The pressure required for the lattice parameter a of Ge5Te3Se2 (R-3m) to reach 4.0405 Å, within a tolerance of 0.0020 Å, is located by a series of PBEsol runs in VASP. The search was confined to the discrete settings 0, 0.5, 1, 1.5 and 2 GPa.

An initial run at 0 GPa yields 4.0834 Å. The value obtained so far was too high. Since pressure usually shortens the lattice parameters, the search was moved to 0.5 GPa, where 4.0726 Å was obtained. A linear estimate from the last two runs places the target near 1.99 GPa, so the closest available setting, 2 GPa, is used next and yields 4.0416 Å. The result falls within the tolerance, and the search was terminated at this point.

A complete list of the runs, in order of execution, is provided in the following table.

```
pressure (GPa)   a (Å)
0               4.0834
0.5             4.0726
2               4.0416
```